Which of the point defects in crystals that contain cadmium has the change in volume per atom we are after?

Which of 11 point defects in crystals that contain cadmium has a change in volume per atom of 4.36 %, to within 0.20 %? We calculate the change in volume per atom for one candidate at a time, using r2SCAN in the unnamed plane-wave code.

The table below lists the distance to the site's neighbours of each candidate, taken from earlier calculations.

```
candidate,crystal structure,defect,mean distance to neighbours (Å)
Cd2Hg3Te3Se2,Cm,"Sb-doped, cell of 30 atoms",2.744
Ga4CdSb4Se,R3m,"S-doped, cell of 30 atoms",2.519
ZnCd2S3,Imm2,"I-doped, cell of 30 atoms",2.934
Zn5CdTeSe5,Cm,20% Cu,2.420
Zn5Cd2Se2S5,R3m,25% Sb,2.680
NaCdSb,Pnma,"Ga-doped, cell of 24 atoms",2.836
ZnCdHg4Se6,Cm,4.17% P,2.425
MgCd2Hg2Te5,I-4m2,"Se-doped, cell of 30 atoms",2.710
Y2CdS4,spinel,"Bi-doped, cell of 28 atoms",2.697
CdCuAgSiS4,I-4,"Cl-doped, cell of 32 atoms",2.843
Cd5Hg2Te6Se,Imm2,"P-doped, cell of 28 atoms",2.508
```

For point defects in crystals that contain cadmium, earlier results suggest that the change in volume per atom is mostly larger where the distance to the site's neighbours is larger. This is our guide in choosing the next candidate. First, Ga-doped NaCdSb: the calculation gives -0.56 %. That falls short of the target, so we choose a candidate with a larger distance to the site's neighbours, namely I-doped ZnCd2S3 at 2.934 Å. The calculation gives 4.40 %. This lies within the tolerance, so we have found our crystal after two runs.